The question addressed was at which biaxial strain in the (0001) plane the volume per atom of CdHgSeS (P3m1) attains 26.34 Å³, within 0.03 Å³. It was answered by PBEsol+D3(BJ) calculations performed with SIESTA 5.4.2. No runs can be carried out except at -2.4, -1.6, -0.8 and 0 %.

At −2.4 %, a value of 25.93 Å³ was obtained in the first run. So far the result is too low. It is known that stretching a crystal usually gives it more volume. Accordingly, −1.6 % is chosen as the next setting, and 26.14 Å³ is obtained. Drawing a straight line through the last two points yields about −0.84 % for the target. The next run was therefore performed at −0.8 %, giving 26.34 Å³. The target of 26.34 Å³ is thus met within the tolerance, and the search is ended after three runs.